Among 8 crystals of space group I4/mmm that contain palladium, we are looking for a longitudinal speed of sound of 5.6 km/s, within 0.1 km/s, calculating one candidate after another with MACE-MPA-0 in MACE.

From previous calculations we know the mean nearest-neighbour distance for every candidate. Here they are:

| candidate | mean nearest-neighbour distance (Å) |
|---|---|
| PrPd2Sb2 | 2.82 |
| SrGa2Pd2 | 2.72 |
| Ba2PdPbO4 | 2.32 |
| FeNi2Pd | 2.60 |
| MnCo5Pd2 | 2.60 |
| Ni2PdSi6 | 2.38 |
| Ag4Hg4Pd | 2.88 |
| Ga2PdPt5 | 2.78 |

Previous calculations on crystals of space group I4/mmm that contain palladium show a pattern: where the mean nearest-neighbour distance is larger, the longitudinal speed of sound is mostly lower. This steers our choice.

The search opens with Ga2PdPt5. Its longitudinal speed of sound is 4.1 km/s.

The value is too low, so we went for FeNi2Pd, which has a smaller mean nearest-neighbour distance of 2.60 Å. It gives 5.6 km/s.

This is the one we were looking for, found after two runs.